Finding the strain along [001] under uniaxial stress that gives TaRuPb2O6 (P4/mmm) a chosen density

The task is to find the strain along [001] under uniaxial stress at which TaRuPb2O6 (P4/mmm) has a density of 9.788 g/cm³, within 0.005 g/cm³. Calculations with MACE-MPA-0, run in MACE 0.3.16, provide the answer. The available runs cover -1, 0, +1 and +2 % and nothing in between.

We start at +1 % and obtain 9.749 g/cm³. It is known that stretching a crystal usually lowers its density. With the current value too low, the search moves to -1 % and obtains 9.821 g/cm³.

The last two results, joined by a straight line, suggest about -0.1 %. At 0 %, the nearest setting on offer, the value is 9.786 g/cm³. This lies close enough to the target to end the search.